Among 9 crystals of space group R3, we seek one with a degree of spin polarisation near the Fermi level of 100.71 % to within 2.00 %, calculating the degree of spin polarisation near the Fermi level with PBEsol in Quantum ESPRESSO for one candidate at a time.

Previously computed values of the volume per atom are collected for all candidates in the following table.

| candidate | volume per atom (Å³) |
|---|---|
| Cr2InCuSe6 | 19.88 |
| Cr2GaCuSe6 | 19.21 |
| GaCo4Ge3 | 11.89 |
| V2MnRuO6 | 9.85 |
| TiV2RuO6 | 9.90 |
| V2IrRuO6 | 10.01 |
| ScTiAl2O6 | 9.65 |
| Cr2AlCuSe6 | 18.96 |
| MnCr3Si4 | 11.65 |

Previous results for crystals of space group R3 reveal an inverse correlation: those with a larger volume per atom mostly exhibit a lower degree of spin polarisation near the Fermi level. This informs the order of evaluation.

TiV2RuO6 is calculated first and gives 70.63 %. As this falls short of the target, a crystal with a smaller volume per atom is chosen next: ScTiAl2O6, with 9.65 Å³, which gives 99.99 %. As this matches the target within the tolerance, the crystal sought has been found and the search terminates.